The question is which of 13 films with (11-20) faces that contain sulfur reaches an ionisation energy of 5.672 eV, within 0.070 eV. Each candidate is calculated in turn, with PBEsol in VASP. Known values of mean nearest-neighbour distance from earlier calculations are given in the table for each candidate.

| candidate | crystal structure | film | mean nearest-neighbour distance (Å) |
|---|---|---|---|
| Be3HgSe2S2(11-20) | R3m | 7.3 Å | 2.1572 |
| Mg3Te2S(11-20) | P3m1 | 6.5 Å | 2.5684 |
| MgZn2S3(11-20) | P3m1 | 3.9 Å | 2.2511 |
| Mg4TeS3(11-20) | P3m1 | 6.2 Å | 2.4323 |
| MgCdTeS(11-20) | P3m1 | 8.6 Å | 2.5094 |
| Mg2Zn2SeS3(11-20) | P3m1 | 5.9 Å | 2.3317 |
| CdPbSeS(11-20) | R3m | 8.1 Å | 2.6023 |
| CsLuS2(11-20) | P6_3/mmc | 9.9 Å | 2.7730 |
| CaMgS2(11-20) | R-3m | 7.7 Å | 2.5224 |
| NaYS2(11-20) | R-3m | 9.8 Å | 2.6794 |
| LiYS2(11-20) | R-3m | 7.7 Å | 2.4831 |
| Mg5TeS4(11-20) | R-3m | 5.7 Å | 2.5609 |
| ZnS(11-20) | wurtzite | 5.7 Å | 2.2645 |

For films with (11-20) faces that contain sulfur, earlier results link mean nearest-neighbour distance and ionisation energy. A larger mean nearest-neighbour distance mostly comes with a lower ionisation energy. The choice below follows this.

1. The first candidate, CaMgS2(11-20), gives 4.779 eV.
2. Too low. So the next candidate has a smaller mean nearest-neighbour distance. This is Mg2Zn2SeS3(11-20), at 2.3317 Å. Result: 6.013 eV.
3. A linear estimate places the target near a mean nearest-neighbour distance of 2.3844 Å. The next candidate is Mg4TeS3(11-20) (2.4323 Å), the closest of those remaining, with a result of 5.705 eV.

This is the crystal we were looking for. No further candidate is needed.